Which of 10 crystals that contain caesium has a volume per atom of 15.5 Å³, to within 0.7 Å³? To answer this, candidates are calculated one after another with PET-OMat-S+D3(BJ) in UPET 0.3.1. Known values of the mean atomic mass are listed for each candidate in the table below.

```json
[
  {"candidate": "CsCdBr3 (cubic perovskite)", "mean atomic mass (u)": 97},
  {"candidate": "CsInCl4 (P4_2/nmc)", "mean atomic mass (u)": 65},
  {"candidate": "CsAlF4 (P4/mmm)", "mean atomic mass (u)": 39},
  {"candidate": "Cs2SnPbCl6 (P4/m)", "mean atomic mass (u)": 80},
  {"candidate": "Cs2BiPO4 (C2)", "mean atomic mass (u)": 71},
  {"candidate": "CsNaPb2Cl6 (P4/mmm)", "mean atomic mass (u)": 78},
  {"candidate": "Cs2GePbBr6 (Fm-3m)", "mean atomic mass (u)": 103},
  {"candidate": "Cs2SnPbBr6 (P4/m)", "mean atomic mass (u)": 107},
  {"candidate": "Cs4ZrHfIBr11 (Cm)", "mean atomic mass (u)": 100},
  {"candidate": "Cs2S (rutile)", "mean atomic mass (u)": 99}
]
```

For crystals that contain caesium, earlier results indicate that the volume per atom is mostly larger where the mean atomic mass is higher. This trend is used to choose the next candidate.

The first calculation, for Cs2BiPO4, gives 22.6 Å³.

The value is above the target. A lower mean atomic mass is therefore sought, and CsInCl4 (65 u) is calculated next, giving 37.8 Å³.

The result for CsInCl4 moved away from the target, contrary to the rule of thumb. The mean atomic mass is evidently not the only factor, and the search continues. As the result exceeds the target, the next candidate should have a lower mean atomic mass. CsAlF4, at 39 u, is chosen and yields 15.3 Å³.

It is thus the crystal that was sought, and the search ends here.